Among 10 crystals that contain antimony, the search is for one with a bulk modulus of 51 GPa within 1 GPa, using SG4 calculations in VASP, one candidate at a time. Listed below is the mean nearest-neighbour distance of every candidate, as obtained in earlier calculations.

| candidate | mean nearest-neighbour distance (Å) |
|---|---|
| In2SbAs (Pmn2_1) | 2.68 |
| Al4GaSb2As3 (I-4m2) | 2.52 |
| In4GeSb2Te (I-42m) | 2.70 |
| In2SbAs (P-4m2) | 2.70 |
| In2SbAs (Pmm2) | 2.69 |
| Ga2In5Sb7 (R3m) | 2.75 |
| Ga3InSb4 (P-43m) | 2.67 |
| GaHgSbTe (R3m) | 2.67 |
| GaHgSbSe (R3m) | 2.55 |
| InSb (zinc blende) | 2.82 |

Among crystals that contain antimony, a larger mean nearest-neighbour distance has mostly gone with a lower bulk modulus in earlier results. The choice of candidates follows this trend.

1. First in line is InSb, whose bulk modulus is 43 GPa.
2. The value lies below the target, so the search turns to a smaller mean nearest-neighbour distance and takes In4GeSb2Te, at 2.70 Å. This gives 43 GPa.
3. With the result too low, GaHgSbSe is chosen for its smaller mean nearest-neighbour distance of 2.55 Å. It yields 51 GPa.

That value lies close enough to 51 GPa, and this crystal ends the search after three runs.